Calculations with PBEsol in VASP 6.6.1 are used to locate the share of Cd replaced by Mg at which the effective electron mass of Cd4TeSeS2 (Pm) equals 0.09 mₑ to within 0.01 mₑ. Runs are available only at 12.5, 50, 87.5 and 100 %.

At 50 %, the starting point, the result is 0.17 mₑ. Too high, but one run gives no direction. A second run at 12.5 % yields 0.09 mₑ. This meets the target of 0.09 mₑ within the allowed deviation. No further runs are needed.